This section describes a search among 13 crystals that contain caesium for a band gap of 5.0 eV, with a tolerance of 0.2 eV. Calculations are performed with r2SCAN in GPAW 26.7.0, one candidate at a time.

The formation energy of each candidate, known from earlier calculations, is listed below.

```
candidate            structure  formation energy (eV/atom)
CsCdCl3       cubic perovskite                       -1.79
Cs3BrCl2                 P-3m1                       -2.20
CsCN                      Amm2                       -0.41
Cs3P2BrCl8                C2/m                       -1.41
CsNaMgSe2                P-4m2                       -0.97
CsCuS2                    Cmcm                       -0.72
Cs2TlAuI6               P4/mmm                       -1.04
CsBaI3                    Pnma                       -2.12
CsSb                  P6_3/mmc                        0.53
Cs3RbAu4                 Im-3m                       -0.36
CsRb2KZr2F12              P3m1                       -3.68
Cs4Si3S3                  Fmm2                       -0.64
CsCdHCO3                 P-6m2                       -1.19
```

Among crystals that contain caesium, earlier results show that the band gap is mostly smaller where the formation energy is higher. The candidates are chosen with this in mind. The first candidate is Cs3P2BrCl8, for which a band gap of 2.3 eV is obtained. The last result falls short of the target. A candidate with a lower formation energy is therefore calculated: Cs3BrCl2 (-2.20 eV/atom), which yields 5.1 eV. This is within the tolerance around the target of 5.0 eV, so this crystal is the one sought. The search is ended after two runs.